Finding the biaxial strain in the (0001) plane that gives Ta4Nb3C7 (R3m) a target mean nearest-neighbour distance

This section searches for the biaxial strain in the (0001) plane at which Ta4Nb3C7 (R3m) has a mean nearest-neighbour distance of 2.199 Å, within 0.002 Å. The runs use PBEsol in VASP. At present, the runs are limited to -2, -1, 0, +1 and +2 %.

The first run, at 0 %, gives 2.218 Å.

It is known that stretching a crystal usually moves its atoms apart. With the current value too high, the next setting is -1 %, and it gives 2.209 Å.

Following a straight line through the last two points, the target should be reached near -2.1 %. At -2 %, the closest available setting, the result is 2.200 Å.

That result is close enough to 2.199 Å, and the search stops after three runs.